Formation energy as a selection criterion for crystals of space group I-42m

Which of 9 crystals of space group I-42m has a formation energy of -0.7446 eV/atom, within 0.1000 eV/atom? The formation energy is calculated for one candidate at a time with PBEsol in VASP.

Values of the volume per atom from earlier calculations are given for each candidate in the table below.

```
candidate   volume per atom (Å³)
Hf3TiS8                   19.491
KYSn2O6                   12.788
AlGaAg2S4                 20.768
Ga2CdSiAs4                23.247
BaAl2SnO6                 10.964
FeCu2SnSe4                22.285
Zr2HfGeO8                 10.777
SrMgHf2O6                 12.511
Na2CdSnS4                 21.748
```

Among crystals of space group I-42m, a larger volume per atom has mostly gone with a higher formation energy in earlier results, and the choice is guided by this.

1. Starting with BaAl2SnO6, one obtains -2.4579 eV/atom.
2. The result falls short of the target. The next candidate is therefore Hf3TiS8, whose volume per atom is larger at 19.491 Å³, and it yields -1.3078 eV/atom.
3. The value lies below the target, so Na2CdSnS4, whose volume per atom of 21.748 Å³ is larger, is calculated next, giving -0.7629 eV/atom.

As the value meets the target of -0.7446 eV/atom within the tolerance, the search ends with this crystal.